Which of the crystals that contain yttrium has the formation energy we want

Among 10 crystals that contain yttrium, is there one whose formation energy comes to -3.0306 eV/atom, within 0.1000 eV/atom? The formation energy of each candidate is worked out in turn, using SevenNet-l3i5 in SevenNet. Earlier calculations already give the mean nearest-neighbour distance of each candidate, as the table below shows.

```
candidate,structure,mean nearest-neighbour distance (Å)
YScAl2N4,P2/m,2.153
Y3AlC,Pm-3m,2.649
YAlSi,Cmcm,2.759
La2YTiO6,P3m1,2.270
Y2O3,Pn-3m,2.322
LuYIr6B3C,P-6m2,2.356
YGaRu3Bi,P-6m2,2.725
YNbO4,P-4m2,2.128
Y4Zr3HfO14,R-3m,2.147
YOF,R-3m,2.343
```

Previous results for crystals that contain yttrium suggest a useful rule: where the mean nearest-neighbour distance is larger, the formation energy is mostly higher too. The search makes use of this. First up is YGaRu3Bi: its formation energy comes out at -0.0823 eV/atom. That is too high, so the next candidate should have a smaller mean nearest-neighbour distance: La2YTiO6, with 2.270 Å. It gives -3.1486 eV/atom. A straight line through the last two results puts the target at a mean nearest-neighbour distance of about 2.288 Å. The nearest of the remaining candidates is Y2O3, at 2.322 Å, and it gives -3.0703 eV/atom. That settles it: this is the crystal that meets the target of -3.0306 eV/atom.